Using PBEsol in GPAW 26.7.0, we calculate the density of 9 crystals of space group P3m1 in sequence until one reaches 5.165 g/cm³ within 0.100 g/cm³.

The following table gives the known mean atomic mass of every candidate.

| candidate | mean atomic mass (u) |
|---|---|
| TiTeSe | 84.81 |
| ZrSeS | 67.42 |
| PtTeSe | 133.88 |
| Cd2SeS | 83.96 |
| TaSeS | 97.33 |
| SnSeS | 76.58 |
| GaInN2 | 53.14 |
| BiTeBr | 138.83 |
| TiSeS | 52.97 |

Guided by earlier results for crystals of space group P3m1, in which the density is mostly higher where the mean atomic mass is higher, the search proceeds accordingly.

We start with TiTeSe, which gives 6.078 g/cm³. This is too high, so a crystal with a lower mean atomic mass follows: ZrSeS, with 67.42 u. It gives 4.768 g/cm³. The last two results, joined by a straight line, point to a mean atomic mass of roughly 72.69 u. SnSeS, with 76.58 u, is nearest among those left and returns 5.193 g/cm³. This is the crystal sought, and the search ends after three runs.